The question is which of 10 films with (11-20) faces reaches a density of states near the Fermi level of 0.317 states/eV per atom, within 0.020 states/eV per atom. Candidates are calculated one after another using r2SCAN+rVV10 in the unnamed code. The candidates, with mean nearest-neighbour distance as known from earlier calculations:

\begin{tabular}{lrrr}
\hline
candidate & crystal structure & film & mean nearest-neighbour distance (Å) \\
\hline
InCu2Sb(11-20) & P-6m2 & 12.6 Å & 2.57 \\
Zr2TaSiC4(11-20) & P3m1 & 8.5 Å & 2.00 \\
Al3NiPt(11-20) & P3m1 & 6.2 Å & 2.44 \\
NbN(11-20) & WC type & 14.6 Å & 2.18 \\
Al3Ni2(11-20) & P-3m1 & 4.0 Å & 2.40 \\
LaI(11-20) & NiAs type & 9.9 Å & 3.26 \\
MoGeO2(11-20) & R-3m & 5.6 Å & 2.02 \\
CoPtSi4(11-20) & R-3m & 7.8 Å & 2.33 \\
ThAl2(11-20) & P6/mmm & 11.0 Å & 2.79 \\
Co2NiSi6(11-20) & P-3m1 & 3.8 Å & 2.27 \\
\hline
\end{tabular}

In films with (11-20) faces, mean nearest-neighbour distance is a useful guide, since earlier results mostly pair a larger mean nearest-neighbour distance with a higher density of states near the Fermi level.

1. The search begins with CoPtSi4(11-20), whose density of states near the Fermi level is 0.360 states/eV per atom.
2. Since the value is too high, Co2NiSi6(11-20) is tried next for its smaller mean nearest-neighbour distance of 2.27 Å. It gives 0.476 states/eV per atom.
3. Against the rule of thumb, Co2NiSi6(11-20) moved the result away from the target. So the mean nearest-neighbour distance is not the only factor. Searching on. Since the value is too high, Zr2TaSiC4(11-20) is tried next for its smaller mean nearest-neighbour distance of 2.00 Å. It gives 0.259 states/eV per atom.
4. Following a straight line through the last two results, a mean nearest-neighbour distance of about 2.07 Å should fit. MoGeO2(11-20), with 2.02 Å, is the nearest remaining and gives 0.261 states/eV per atom.
5. Since the value is too low, NbN(11-20) is tried next for its larger mean nearest-neighbour distance of 2.18 Å. It gives 0.326 states/eV per atom.

Found after five runs: this crystal is within the tolerance of the target value.